Here the question is which of 16 crystals of space group P-6m2 reaches a density of 7.812 g/cm³, within 0.200 g/cm³. We answer it by calculating one candidate after another with r2SCAN+rVV10 in VASP. The following table gives the known mean atomic mass of all candidates.

| candidate | mean atomic mass (u) |
|---|---|
| Mo3SnTe8 | 119 |
| CdGeSe2 | 86 |
| TaInSe2 | 113 |
| TaWSe2S2 | 98 |
| ZrMoS4 | 53 |
| BSb | 66 |
| MoTeS | 85 |
| In2BiSb3 | 134 |
| V2SiS2N2 | 32 |
| TaInS2 | 90 |
| ZrMoSe4 | 84 |
| VMoP2I2 | 77 |
| WSeS | 98 |
| ZrMoTe4 | 116 |
| MgSnTeSe | 87 |
| NbWS4 | 67 |

Earlier results indicate that, within crystals of space group P-6m2, the density is mostly higher where the mean atomic mass is higher. This trend guides the selection.

For the first candidate, Mo3SnTe8, the calculation gives 7.310 g/cm³.

The value lies below the target, and In2BiSb3, with a higher mean atomic mass of 134 u, comes next. The calculation yields 7.850 g/cm³.

This meets the target of 7.812 g/cm³, so this crystal is the one sought.